Which of 15 crystals that contain beryllium has a Debye temperature of 334.82 K, within 20.00 K? To answer this, the Debye temperature was calculated for one candidate at a time with PBE in the unnamed plane-wave code.

The table that follows gives the mean atomic mass of each candidate, known in advance.

| candidate | structure | mean atomic mass (u) |
|---|---|---|
| ZnBe3O4 | I-42m | 20 |
| ZrHfBe10 | P6/mmm | 30 |
| ZnBe3Se3S | R3m | 45 |
| BeCdSn2P4 | I-4 | 60 |
| Be3HgO4 | I-42m | 36 |
| Ca2Be4AsP3 | Cm | 28 |
| BeAl2O4 | P2_1/m | 18 |
| Be3Cd3Se5S | P3m1 | 66 |
| ZrBe5 | P6/mmm | 23 |
| Be2Al3GaO8 | Pm | 21 |
| Ti8Mn4Be3Os | Pm-3m | 51 |
| Be3PbO4 | P-62c | 37 |
| BeAlGaO4 | P2_1/m | 24 |
| Zn3Be2Te3Se2 | R3m | 75 |
| Ti8Mn4BeOs3 | Pm-3m | 74 |

For crystals that contain beryllium, earlier results indicate that the Debye temperature is mostly lower where the mean atomic mass is higher. This relation was used to choose candidates.

To begin, Zn3Be2Te3Se2 is taken, giving a Debye temperature of 265.96 K. Since the value is below the target, the next choice is Be3Cd3Se5S, whose mean atomic mass is lower at 66 u. The result is 255.74 K. Against the expectation from the mean atomic mass, Be3Cd3Se5S moves the result away from the target, showing that other factors matter as well. Since the value is below the target, the next choice is BeCdSn2P4, whose mean atomic mass is lower at 60 u. The result is 341.96 K. This crystal is therefore the one sought, and the search ends here.